Searching films that contain niobium for a chosen work function

There are 13 films that contain niobium to choose from, and the one wanted has a work function of 4.739 eV, to within 0.050 eV. Its work function is found by calculations with PBEsol in VASP 6.6.1, done for one candidate after another.

The mean nearest-neighbour distance of each candidate is already known from earlier calculations and is listed in the table below.

```
candidate         crystal structure    film  mean nearest-neighbour distance (Å)
NbW(010)                       Cmmm   6.8 Å                                2.730
TiNbCN(110)                  P4/mmm   8.7 Å                                2.076
NbP2(100)                      C2/m   7.7 Å                                2.382
TaNbP2(010)                      Pc  14.1 Å                                2.474
Ta2NbC3(001)                   Cmcm   6.7 Å                                2.148
NbPd3(100)                   I4/mmm   5.8 Å                                2.679
TaNb2Ru9(0001)                P-3m1  20.0 Å                                2.668
NbMoN2(11-20)                 P-6m2   7.3 Å                                2.078
NbO2(100)                      C2/m   6.1 Å                                1.907
Ti2Ta2Nb2C3(001)               C2/m  14.5 Å                                2.121
Nb3Mo4(110)                    C2/m   4.4 Å                                2.504
TaNbP4(010)                      Cm   9.7 Å                                2.400
ScNbGa2Sb2(010)                Amm2   7.9 Å                                2.772
```

Among films that contain niobium, a larger mean nearest-neighbour distance has mostly been found together with a larger work function in earlier results, so this helped decide which candidate to try next.

Starting with Nb3Mo4(110), the work function comes out as 4.353 eV. This is too low, so the next candidate has a larger mean nearest-neighbour distance: NbPd3(100), with 2.679 Å. It gives 4.660 eV. The last two results give a straight line. The target lies at a mean nearest-neighbour distance of about 2.724 Å. Of the candidates left, NbW(010) is closest (2.730 Å). It gives 4.758 eV. The result is within the tolerance, which means this crystal is the answer, found after three runs.